The question was which of these 13 crystals of space group Amm2 reaches a maximum zone-centre phonon frequency without LO shift of 553.61 cm⁻¹, give or take 20.00 cm⁻¹. I worked through them one by one with MACE-MPA-0 in MACE.

The mean atomic mass is already known for every candidate, and I list it below.

| candidate | mean atomic mass (u) |
|---|---|
| Cd2SeSO8 | 39 |
| CaCdPtSn | 117 |
| BaSrRu2O6 | 52 |
| La2Cd3Pt3 | 150 |
| Ti3CoPd2Ge3 | 70 |
| Hf4ZnCdO10 | 66 |
| SrZr2PbO6 | 57 |
| Al3CoNiCu | 44 |
| ZrHfGe2O6 | 51 |
| Hf3NbN2 | 109 |
| W2MoN3 | 84 |
| ScVPt2 | 122 |
| NiIrSi | 93 |

From what we already know about crystals of space group Amm2, a lower maximum zone-centre phonon frequency without LO shift usually comes with a higher mean atomic mass. That guided the next pick.

I started with SrZr2PbO6, whose maximum zone-centre phonon frequency without LO shift came out at 730.64 cm⁻¹. The result exceeded the target, and a candidate with a higher mean atomic mass was chosen, W2MoN3 at 84 u. This gave 584.39 cm⁻¹. A straight line through the last two results puts the target at a mean atomic mass of about 90 u. Of the crystals left, NiIrSi comes nearest (93 u), and it gave 406.90 cm⁻¹. I've now made three runs in total and found no crystal that fits. Given the rule I followed in choosing candidates, the results point to a mean atomic mass somewhere from 84 u to 93 u, yet no remaining candidate sits in that interval. W2MoN3 came nearest, with 584.39 cm⁻¹.